### Matching a required maximum zone-centre phonon frequency without LO shift within a set of crystals that contain palladium

The question is which of 10 crystals that contain palladium has a maximum zone-centre phonon frequency without LO shift of 258 cm⁻¹, within 20 cm⁻¹. The maximum zone-centre phonon frequency without LO shift is calculated for one candidate at a time with PBE in the unnamed plane-wave code.

Values of mean nearest-neighbour distance known from earlier calculations are listed below for each candidate:

| candidate | structure | mean nearest-neighbour distance (Å) |
|---|---|---|
| Li2PdO2 | Immm | 1.969 |
| HfPdO3 | R-3 | 2.085 |
| HfPdBi | I4mm | 2.920 |
| HgPd3C | Pm-3m | 2.272 |
| CuPd3Sn4 | P-3m1 | 2.735 |
| Nb2Pd3Te8 | Pbam | 2.669 |
| Fe2CoPd | P4/mmm | 2.518 |
| NiPdGe2 | Pmn2_1 | 2.438 |
| NiPdSiGe | Pmn2_1 | 2.407 |
| PdTe2 | Pa-3 | 2.766 |

Since earlier results for crystals that contain palladium show that a lower maximum zone-centre phonon frequency without LO shift is mostly found together with a larger mean nearest-neighbour distance, the candidates were chosen accordingly.

A first calculation for HfPdBi yields 154 cm⁻¹.

The value is too low. A candidate with a smaller mean nearest-neighbour distance, CuPd3Sn4 at 2.735 Å, was calculated next and yields 195 cm⁻¹.

From a straight line through the two most recent results, a mean nearest-neighbour distance of about 2.451 Å is expected to meet the target. NiPdGe2, with 2.438 Å, is nearest among those left and yields 257 cm⁻¹.

With the target of 258 cm⁻¹ matched within tolerance, the search ends at this crystal after three runs.